The task is to find the strain along [001] under uniaxial stress at which the uniaxial stress of GaIn5N6 (Cm) reaches -1.118 GPa, to within 0.200 GPa. Calculations with LDA in Quantum ESPRESSO 7.5 are used to answer it. Runs are limited to -1.6, -0.8, +0.8 and +1.6 %, and no intermediate settings are available.

The initial run was made at +1.6 % and gave 2.476 GPa. Because more stretching needs more tensile stress, a value that is too high points towards +0.8 %. That setting is run next and yields 1.230 GPa. Drawing a straight line through the two most recent results puts the target near -0.71 %. At -0.8 %, the closest available setting, the result is -1.198 GPa. This is within tolerance of the target, so the search ends after three runs.